## Strain along [0001] under uniaxial stress required for a target mean nearest-neighbour distance in Zn2SeS (R3m)

A target mean nearest-neighbour distance of 2.398 Å, with a tolerance of 0.001 Å, is set for Zn2SeS (R3m). The required strain along [0001] under uniaxial stress is located by calculations with SevenNet-0 in SevenNet 0.13.0. Runs are possible only at the following settings: -0.8, 0, +0.8 and +1.6 %.

A value of 2.393 Å results from the initial run at 0 %.

Because stretching a crystal usually moves its atoms apart, and the value so far is too low, the search was moved to +0.8 %. A value of 2.397 Å was found. The result is close enough to 2.398 Å, so the search is ended. In total, two runs were made.